The aim is to find which of 12 crystals of space group Pm that contain nitrogen has a band gap of 3.298 eV, within 0.100 eV. The band gap is calculated with PBE in VASP 6.6.1, one candidate at a time. Before these calculations, all structures were relaxed with PBEsol. For all candidates, the mean atomic mass is known in advance, as shown below.

```
candidate    mean atomic mass (u)
Ta3Al3N8                       53
HfSn2N4                        67
HfSiGeN4                       48
Sc3Al5N8                       24
ZrHfSi4N8                      35
Al2InBN4                       29
AlIn2PN2                       53
AlGa2BAs2N2                    44
Si3Ge3N8                       30
Zr2NbCN2                       53
Si5GeN8                        23
AlIn2SbN2                      68
```

In earlier results for crystals of space group Pm that contain nitrogen, candidates with a higher mean atomic mass have mostly had a smaller band gap. This is used here to narrow the choice.

For AlIn2PN2, the first candidate, the result is 0.000 eV. The result lies below the target, so the next choice is Si5GeN8, with a lower mean atomic mass of 23 u. This gives 4.103 eV. A straight line through the last two results puts the target at a mean atomic mass of about 29 u. Of the crystals left, Al2InBN4 comes nearest (29 u), and it gives 2.298 eV. Joining the last two results with a straight line points to a mean atomic mass of about 26 u. Among those still untried, Sc3Al5N8 (24 u) is nearest, and its result is 3.275 eV. That value is close enough to the target of 3.298 eV, so this crystal is the one sought.